Using VASP with PBEsol, we search for the biaxial strain in the (001) plane that brings the isotopically pure lattice thermal conductivity at 300 K of Sc2InN3 (I4/mmm) to 12.85 W/(m K) within 0.20 W/(m K). The accessible settings are restricted to -0.75, 0, +0.75 and +1.5 %.

A first calculation at −0.75 % yields 17.40 W/(m K). The opening run at an extreme setting came out too high, which leaves settings on one side only. At +0.75 %, the value is 14.34 W/(m K).

A straight line through the last two runs reaches the target at about +1.48 %. The nearest available setting, +1.5 %, gives 12.72 W/(m K). This is within tolerance of the target, and no further runs are needed.